We looked for the pressure that brings the lattice parameter c of LaScO3 (P3m1) to 5.748 Å, with a tolerance of 0.006 Å, using SCAN in GPAW. Only the settings 0, 1.5, 3 and 4.5 GPa were possible for the runs.

At 0 GPa, the result is 5.869 Å. Our current value is too high. From physics we expect that pressure usually shortens the lattice parameters. Following that, we chose 1.5 GPa, and it gave 5.830 Å. A linear estimate based on the last two runs gives about 4.7 GPa. We ran 4.5 GPa, as close to that as possible, and obtained 5.747 Å. That is within the tolerance, so the search stops here.